At which strain along [001] under uniaxial stress does the effective electron mass of NiWO4 (P2/c) reach 0.89 mₑ, within 0.01 mₑ? We answer this with PBEsol calculations in VASP 6.6.1. Keep in mind that runs can be done at -3.6, -2.4, -1.2 and 0 % and nowhere in between.

At 0 %, the first result is 0.84 mₑ. The first result, taken at an end of the range, was too low. That leaves settings on one side only, so we go on with −2.4 %, which yields 0.96 mₑ.

A linear estimate from the last two runs points to about −1.0 %, so we run at −1.2 %, the closest setting, and get 0.89 mₑ. That is close enough to the target of 0.89 mₑ, and we are done after three runs.

All runs described so far are collected in the following table in the order of calculation.

| strain (%) | electron mass (mₑ) |
|---|---|
| 0 | 0.84 |
| −2.4 | 0.96 |
| −1.2 | 0.89 |